We want the density of FeCo (CsCl type) to come to 6.324 g/cm³, give or take 0.100 g/cm³, and we look for the share of Fe replaced by Al that does this. Each run is a PBEsol calculation in VASP. We can only run the calculation at the following settings: 0, 33.3, 66.7 and 100 %.

Our first calculation is at 0 %. It gives 8.710 g/cm³. With the first run at one end of the range giving too high a value, the search can only continue toward the other end. The next step is 33.3 %, which yields 7.875 g/cm³. Fitting a straight line through the last two results gives about 95 %. The next run is at 100 %, as close as we can get, and it gives 6.344 g/cm³. Since this lies within the tolerance, we stop here.